### Screening of crystals that contain aluminium by minimum direct gap

From a set of 9 crystals that contain aluminium, a crystal with a minimum direct gap of 8.4 eV, allowing a deviation of 0.2 eV, is to be found. Each candidate is calculated individually in VASP at the HSE06 level. Relaxed structures from PBEsol served as input for the calculations reported here. The following table gives the known mean atomic mass of every candidate.

```
candidate,structure,mean atomic mass (u)
LiAlO2,R-3m,16
AlIn5N6,P-4m2,57
BaAl2SnO6,R32,41
ScAl2GaN4,Cm,28
Al2Ga2Sb3P,P3m1,74
AlGa5N6,P3m1,38
YScAl2N4,Pmm2,30
ScAlO3,C2/m,24
AlIn3As2P2,Cm,73
```

The choice of candidates is guided by earlier results for crystals that contain aluminium, in which a higher mean atomic mass mostly goes with a smaller minimum direct gap.

The search starts with ScAl2GaN4, which gives 4.6 eV.

A lower mean atomic mass is sought in the next candidate because the last result lies below the target. This leads to LiAlO2, with 16 u, which gives 8.4 eV.

With this result inside the tolerance, the crystal is identified as the one sought, after two runs.